The goal is a mean nearest-neighbour distance of 2.0599 Å, within 0.0007 Å, for Ru2Bi2O7 (Fd-3m). The setting to adjust is the biaxial strain in the (001) plane, and each run uses PET-OMat-S+D3(BJ) in UPET. You may choose from -1, -0.5, 0, +0.5 and +1 %, and no other settings are possible.

We start at -1 % and obtain 2.0526 Å.

So far the result is too low, and it is known that stretching a crystal usually moves its atoms apart. The search therefore continues with 0 % and obtains 2.0601 Å.

That is close enough to 2.0599 Å to lie within the tolerance, so the search stops after two runs.

Between the runs, an interpolation puts the exact value of 2.0599 Å at about -0.027 %.